**The share of Mg replaced by Zn at which MgF2 (rutile) reaches a desired lattice parameter a**

At which share of Mg replaced by Zn does the lattice parameter a of MgF2 (rutile) reach 4.63 Å, within 0.01 Å? Calculations with PBEsol in VASP 6.6.1 answer this. Only the settings 0, 25, 50 and 75 % are available for calculation.

The search opens at 75 % with a result of 4.70 Å.

The search starts at an extreme setting, and the value there is too high. That leaves only one direction to go. Setting 25 % comes next and yields 4.65 Å.

A linear estimate from the last two results points to about 5 %. We run the closest setting, 0 %, and get 4.63 Å.

This one is within the tolerance, and the search finishes.